The task is to find the biaxial strain in the (100) plane that brings the volume per atom of AlGaIn2S6 (P1) to 25.02 Å³ within 0.07 Å³. To this end, calculations were performed with r2SCAN in VASP. Calculations can be carried out only at the following settings: -1.5, 0, +1.5 and +3 %.

The initial run was made at 0 % and produced 24.55 Å³. It is established that stretching a crystal usually gives it more volume. Given that the value so far is too low, the next setting to examine is +3 %, and its result is 25.51 Å³. On a straight-line estimate through the last two results, the target lies at about +1.5 %. The next run was therefore made at +1.5 %, the nearest possible setting, and gave 25.03 Å³. The result is within the tolerance, so no further runs are required.